### Finding a crystal with a wanted formation energy among crystals of space group P4mm

The task is to pick from 11 crystals of space group P4mm the one whose formation energy is -2.5647 eV/atom, to within 0.0900 eV/atom. Each candidate in turn is calculated with PBE, using ABINIT 10.8.3.

We already know the volumes per atom from earlier calculations. They are:

```
candidate   volume per atom (Å³)
Ba2SrTi3O9                13.004
PbTiO3                    14.034
NaHf2BiO6                 14.320
CsNbO3                    18.550
NaTi2BiO6                 13.315
Ti2ZnN2                   15.201
CaTi2PbO6                 13.368
CaSc2Si2                  29.875
ZrTiPb2O6                 14.298
Li2TaNbO6                 12.737
BaSc2Si2                  33.679
```

Earlier results for crystals of space group P4mm link the two properties: a larger volume per atom usually means a higher formation energy. We use this to choose.

Starting with CsNbO3, we obtain -2.4552 eV/atom. The value is too high. Next comes Ti2ZnN2, whose volume per atom is smaller, at 15.201 Å³. It gives -0.8283 eV/atom. Ti2ZnN2 breaks the rule, since its result moved away from the target. The volume per atom alone does not decide. We continue. Since the value is too high, the next candidate has a smaller volume per atom. That is Li2TaNbO6, with 12.737 Å³. Its result is -2.5664 eV/atom. That matches the target of -2.5647 eV/atom. The search ends here.